The target is a bulk modulus of 77.39 GPa for GaBAsN (P-6m2), within 0.80 GPa. The setting to vary is biaxial strain in the (0001) plane. Each run uses PBE+D3(BJ) in Quantum ESPRESSO. The settings at which a calculation may be performed are restricted to -1, -0.5, 0, +0.5 and +1 %.

Start at 0 %. The result is 73.96 GPa.

The value is too low. With one run, the direction is open. A second run at -1 % yields 82.00 GPa.

A straight line through the last two runs reaches the target at about -0.43 %. The nearest available setting is -0.5 %. It gives 77.91 GPa.

The value is close enough to the target. No further runs are needed.